Using FLEUR with WC, candidates among 13 crystals that contain iron are calculated one by one until one has a net spin moment per atom of 0.5 μB, within 0.1 μB. Before these calculations, all structures had been relaxed using PBEsol. Known density of states near the Fermi level values for the candidates, from earlier calculations:

| candidate | structure | DOS within 0.2 eV of the Fermi level (states/eV per atom) |
|---|---|---|
| Fe4Rh | R-3m | 1.393 |
| Fe4CoNi2Pt | P4/mmm | 0.941 |
| LiFePt2 | P4/mmm | 0.751 |
| CrFeB2 | Pmc2_1 | 0.735 |
| FeAuPt2 | P4/mmm | 0.952 |
| FeNiB | Ima2 | 0.783 |
| Fe2CoPtB4 | Pm | 0.514 |
| FePd | CsCl type | 1.433 |
| MnFePdPt | Cmmm | 0.989 |
| YGaFe3Bi | P-6m2 | 0.905 |
| FeSn | P6/mmm | 0.910 |
| HfFe2 | cubic Laves | 0.858 |
| Fe2Pd | Immm | 0.916 |

For crystals that contain iron, earlier results link a higher density of states near the Fermi level with a larger net spin moment per atom in most cases. Candidates are picked with this in mind.

Starting with FeAuPt2, the net spin moment per atom comes out at 1.0 μB. The result is above target. Next comes LiFePt2, whose density of states near the Fermi level is lower at 0.751 states/eV per atom, and it gives 1.0 μB. Since the value is too high, a crystal with a lower density of states near the Fermi level is chosen next. This is Fe2CoPtB4, with 0.514 states/eV per atom, and it gives 0.1 μB. To bring the value up, CrFeB2 is chosen (density of states near the Fermi level 0.735 states/eV per atom, higher). Result: 0.5 μB. The value for CrFeB2, 0.5 μB, meets the target.